At which biaxial strain in the (0001) plane does the volume per atom of Mo2TeSe2S (P3m1) come to 22.1 Å³, within 0.1 Å³? I tried to answer this with r2SCAN+rVV10 calculations in VASP 6.6.1. Only the following settings could be computed: 0, +1, +2 and +3 %.

At +1 %, the result is 21.4 Å³. So far the value was too low. It is well established that stretching a crystal usually gives it more volume, so the next setting to try was +3 %, and it gave 22.1 Å³. This falls within the tolerance, and I stopped there.